This part of the data set asks which of 11 crystals of space group P-3m1 has a formation energy of −1.59 eV/atom, within 0.10 eV/atom. The formation energy is calculated for one candidate at a time with PBEsol in VASP 6.6.1. The following table shows the mean atomic mass of all candidates, known in advance.

```
candidate   mean atomic mass (u)
Ba3NbSn2O9                  59.1
WMoN2                       77.0
Hf2P2S                      90.2
Sr3Sc2HfO9                  45.0
Ti7CrN8                     31.2
Cd2SnS3                     73.3
Al3CoNiRu                   49.9
CsMo2BO8                    38.6
Cd2PbS3                     88.0
MnFe2                       55.5
RhRu5                      101.4
```

Among crystals of space group P-3m1, earlier results suggest that a higher mean atomic mass mostly goes with a higher formation energy. The search uses this to choose the next candidate.

1. The search begins with MnFe2, which gives 0.06 eV/atom.
2. That is above the target. The next candidate therefore has a lower mean atomic mass: Ti7CrN8, at 31.2 u, which gives −1.57 eV/atom.

This crystal meets the target of −1.59 eV/atom, which ends the search.